Below, the biaxial strain in the (010) plane is varied for Zn2NiCu (Pmmm) until its in-plane stress lies within 0.008 GPa of 0.853 GPa. The calculations were done in the unnamed plane-wave code with PBE. Keep in mind that runs exist for -2.4, -1.2, +1.2 and +2.4 % only.

Starting at -2.4 %, we obtain -1.536 GPa. At this point the result is too low. It is known that more stretching needs more tensile stress. The search therefore continues with +1.2 %, and the value becomes 0.853 GPa. At +1.2 % we get 0.853 GPa, which is close enough to 0.853 GPa. The search is finished after two runs.